This section looks for a density of 4.1 g/cm³ among 13 crystals of three elements, with a tolerance of 0.3 g/cm³. Calculations use PBE in VASP and are done one by one.

For each candidate, the mean atomic mass is known in advance. The values are:

```
candidate     structure  mean atomic mass (u)
CoNiCu             P3m1                 60.39
RbS4I             F-43m                 56.77
HgSO4             F-43m                 49.44
MnPtSb     half-Heusler                123.93
Ti2MnCo          P4/mmm                 52.40
RbCd4As3           R-3m                 94.98
AlB5Sb6            P3m1                 67.63
SiPbB12          P4/mmm                 26.07
ZrTiSi2           P-6m2                 48.82
PtGeAs     half-Heusler                114.21
Zr2HfN3          I4/mmm                 67.16
CoNi2Pd           F-43m                 70.68
CaMnO2             R-3m                 31.75
```

Earlier results for crystals of three elements show that those with a higher mean atomic mass mostly have a higher density. This guides the choice. A first calculation on ZrTiSi2 gives 4.5 g/cm³. This is too high. A crystal with a lower mean atomic mass is next: CaMnO2, with 31.75 u. It gives 4.2 g/cm³. This crystal matches the target. No further candidates are needed.